Searching tungsten vacancies in crystals that contain silicon for a given defect formation energy

Question: which of 13 tungsten vacancies in crystals that contain silicon has a defect formation energy of 2.96 eV, within 0.09 eV? The defect formation energy is calculated with MACE-MPA-0 in MACE, one candidate at a time. The table lists the maximum shift of a host atom of each candidate. The values come from earlier calculations.

| candidate | crystal structure | defect | max. shift of a host atom (Å) |
|---|---|---|---|
| W3MoSi8 | P2/m | W vacancy (site 1 of 2), cell of 23 atoms | 0.058 |
| W2MoSi6 | C222 | W vacancy, cell of 35 atoms | 0.130 |
| WSi2 | Immm | W vacancy, −0.5% biaxial strain in the (100) plane, cell of 26 atoms | 0.042 |
| TaW2Si6 | C2/m | W vacancy, cell of 26 atoms | 0.066 |
| RuWSi | P-62m | W vacancy, cell of 26 atoms | 0.450 |
| Ni3W2Si | P6_3/mmc | W vacancy, cell of 35 atoms | 0.077 |
| TaWSi4 | Cmmm | W vacancy, cell of 35 atoms | 0.029 |
| W3MoSi7Ge | Cm | W vacancy (site 1 of 3), cell of 35 atoms | 0.100 |
| W4MoSi10 | Immm | W vacancy (site 1 of 2), cell of 29 atoms | 0.041 |
| WSiGe | Cmmm | W vacancy (next to 4 Ge and 6 Si), cell of 35 atoms | 0.111 |
| Ti2WSi6 | C222 | W vacancy, cell of 35 atoms | 0.113 |
| W2SiGe | Pmm2 | W vacancy (next to 2 Ge and 4 Si), cell of 31 atoms | 0.246 |
| Cr2WSi6 | C222 | W vacancy, cell of 35 atoms | 0.134 |

Among tungsten vacancies in crystals that contain silicon, earlier results link the two properties. When the maximum shift of a host atom is larger, the defect formation energy is mostly lower. The choice follows this. Start with the W vacancy in Cr2WSi6. Result: 2.60 eV. Too low. Next comes a crystal with a smaller maximum shift of a host atom, the W vacancy in Ni3W2Si (0.077 Å). Result: 2.65 eV. The last result is too low. So a crystal with a smaller maximum shift of a host atom is next: the W vacancy in W4MoSi10, with 0.041 Å. It gives 3.06 eV. The result is above the target. So the next pick is the W vacancy in W3MoSi8, with a larger maximum shift of a host atom of 0.058 Å. It gives 3.01 eV. This crystal matches the target 2.96 eV. The search stops after four runs.